Target: a minimum optical phonon frequency of 85.4 cm⁻¹ for Zr2HfO6 (P-3m1), within 0.7 cm⁻¹, reached by adjusting the pressure. Method: MACE-MPA-0, in MACE 0.3.16. We can perform runs at 0, 2.5, 5, 7.5 and 10 GPa, but at no other settings.

Starting at 10 GPa, the result is 96.2 cm⁻¹. The value obtained at the extreme setting used first is too high. This leaves only the settings on one side to be examined, beginning with 5 GPa, for which the calculation gives 90.7 cm⁻¹. Assuming a straight-line dependence through the last two runs, the target would be met at about 0.2 GPa. At 0 GPa, the nearest available setting, the result is 83.8 cm⁻¹. Since the results at 0 GPa and 5 GPa bracket the target, 2.5 GPa is chosen in between and yields 87.4 cm⁻¹. The search ends without a match. Between 0 GPa and 2.5 GPa there is no further setting, and the target of 85.4 cm⁻¹ lies between their results. Neither is close enough. The nearer result belongs to 0 GPa, namely 83.8 cm⁻¹. Interpolating linearly, the target would be reached at about 1.1 GPa.